Target band gap of GaN (rock salt): scan over strain along [111] under uniaxial stress

The question was at which strain along [111] under uniaxial stress the band gap of GaN (rock salt) would come to 0.31 eV, with a tolerance of 0.01 eV. Calculations with PW91 in FLEUR MaX-R8.1 were used to answer it. The crystal structures had been relaxed beforehand with PBE. Runs could be carried out only at -0.8, 0, +0.8 and +1.6 %.

Starting at 0 %, the calculation returned 0.37 eV.

Because the value was too high and one run could not tell the direction, the next run was placed at +0.8 %. It gave 0.31 eV. This was close enough to the target, and we stopped the search at that point.